The question addressed here is what pressure gives Al2Ga2InSb5 (Imm2) a lattice parameter b of 4.36 Å, within 0.01 Å. It is answered by a sequence of PBE+D3(BJ) calculations in CP2K. Calculations are available only at the following settings: 0, 2, 4 and 6 GPa.

At 0 GPa, the initial calculation yields 4.41 Å. So far the result is too high. It is known that pressure usually shortens the lattice parameters. The search therefore moves to 4 GPa, which yields 4.31 Å.

A straight line through the last two runs reaches the target at about 2.0 GPa. The nearest available setting is 2 GPa, which gives 4.36 Å. This is close enough to the target of 4.36 Å to satisfy the tolerance. The search therefore ends, having required three runs.